# Which of the crystals of space group P3m1 that contain sulfur has the wanted degree of spin polarisation near the Fermi level?

The task is to find which of 10 crystals of space group P3m1 that contain sulfur has a degree of spin polarisation near the Fermi level of 18.64 %, within 3.00 %. The degree of spin polarisation near the Fermi level is calculated one candidate at a time with PBE in CP2K. The crystal structures themselves had been relaxed beforehand with a different method, rev-vdW-DF2. The mean atomic mass of every candidate was known beforehand. Here it is:

| candidate | mean atomic mass (u) |
|---|---|
| ReSnS4 | 72.2 |
| Ti2VSe4S2 | 58.5 |
| ReMoSeS3 | 76.2 |
| VMoSe3S | 69.3 |
| Ti2CrSe4S2 | 58.6 |
| VSbS3 | 53.8 |
| VWSe2S2 | 76.1 |
| ReSnSeS3 | 80.0 |
| CrSbS3 | 54.0 |
| Re2SeS3 | 91.3 |

Earlier results for crystals of space group P3m1 that contain sulfur show that those with a higher mean atomic mass mostly have a lower degree of spin polarisation near the Fermi level. That gives a sensible way to choose which candidate to try. The first candidate is Ti2CrSe4S2, and its degree of spin polarisation near the Fermi level comes out at 41.31 %. The value is too high. Going to a higher mean atomic mass leads to VMoSe3S at 69.3 u, which gives 27.91 %. The last two results, joined by a straight line, reach the target at a mean atomic mass near 76.7 u. ReMoSeS3 is the nearest remaining candidate, at 76.2 u, and comes out at 22.97 %. From a linear estimate based on the last two results, a mean atomic mass of about 82.2 u is needed. Among the remaining crystals ReSnSeS3, at 80.0 u, is nearest to that. It gives 65.11 %. Against expectation, the result for ReSnSeS3 is further from the target. The mean atomic mass is evidently not the whole story, so the search continues. To lower the result, Re2SeS3, with a higher mean atomic mass of 91.3 u, is calculated next: 16.97 %. That is close enough to 18.64 %, so the search stops with this crystal.